The target is a minimum direct gap of 2.23 eV, within 0.10 eV, among 11 crystals that contain scandium. Each candidate is calculated in turn with r2SCAN, using GPAW.

Known values of the formation energy from earlier calculations are collected for all candidates here.

| candidate | structure | formation energy (eV/atom) |
|---|---|---|
| Sc2Sn2Se5 | Cm | −1.2014 |
| ScAlInN3 | Imm2 | −1.0310 |
| Sc5InN6 | Cm | −1.7149 |
| LaLuSc2O6 | Pm | −3.6780 |
| Na3ScCl4F2 | I4/mmm | −2.5325 |
| Y3Sc2AlN6 | Cm | −1.8093 |
| Sc2InBN4 | P3m1 | −0.8522 |
| KScTi2O6 | Amm2 | −3.1513 |
| LuScTa2O8 | Cm | −3.4410 |
| Na3ScF6 | P2_1/c | −3.5111 |
| Cs3ScBr6 | Fm-3m | −2.1401 |

For crystals that contain scandium, earlier results show that the minimum direct gap is mostly smaller where the formation energy is higher. This rule guides which candidate comes next.

The first candidate is Sc2Sn2Se5, with a minimum direct gap of 1.24 eV.

With the result too low, Sc5InN6 is chosen for its lower formation energy of −1.7149 eV/atom. It returns 2.29 eV.

Here the crystal that was looked for is found, and no further candidates are needed.